For ScIn3O6 (R3), I want the share of In replaced by Al that puts the mean nearest-neighbour distance at 1.9550 Å, within 0.0100 Å. The runs use PBEsol in GPAW. I can give results for 0, 33.3, 66.7 and 100 % only, since these are the settings at which runs are possible.

I start at 33.3 %, which gives 1.9921 Å. Too high so far. Since a single run does not fix the direction, I run at 66.7 % as well and get 1.9284 Å. Between 33.3 % and 66.7 % there is no further setting to try, and the target of 1.9550 Å lies between their results. Neither result is within the tolerance, so I report the closer one, 66.7 %, with 1.9284 Å. Linear interpolation suggests the target would be reached at about 53 %.